## Adjustment of share of In replaced by Al to reach the required mean nearest-neighbour distance of InSe (rock salt)

Objective: find the share of In replaced by Al at which the mean nearest-neighbour distance of InSe (rock salt) reaches 2.851 Å, within 0.010 Å. Method: r2SCAN+SOC calculations in the unnamed code. The accessible settings are limited to 0, 25, 50, 75 and 100 %.

The search starts at 100 %, which gives 2.723 Å. The extreme setting used first gave a value below the target, so the search continues on one side only, with 75 %. The result is 2.786 Å. A straight line through the last two runs reaches the target at about 49 %. The nearest available setting is 50 %, which gives 2.822 Å. The last two runs, joined by a straight line, give an estimate of about 30 %. The next run is at 25 %, the nearest setting available, and gives 2.891 Å. The results for the adjacent settings 25 % and 50 % enclose 2.851 Å, yet each lies outside the tolerance. The closest result belongs to 50 % and amounts to 2.822 Å. Joining the two results by a straight line gives an estimate of about 39 % for the target.

All runs described above are listed below in the order in which they were made.

| share replaced (%) | mean nearest-neighbour distance (Å) |
|---|---|
| 100 | 2.723 |
| 75 | 2.786 |
| 50 | 2.822 |
| 25 | 2.891 |